Finding the pressure that gives KLaS2 (R-3m) the wanted effective electron mass

We want to find the pressure at which KLaS2 (R-3m) has an effective electron mass of 0.59 mₑ, within 0.01 mₑ. The runs are done with PBEsol in VASP. Keep in mind that calculations are available only at 0, 1.5, 3 and 4.5 GPa, so the answer has to be one of these settings.

Starting at 0 GPa, we find 0.66 mₑ.

Result of the first run, at an extreme setting: too high. Settings on one side are therefore excluded, and 3 GPa is run next. It gives 0.59 mₑ.

This is within the tolerance, so the search stops here.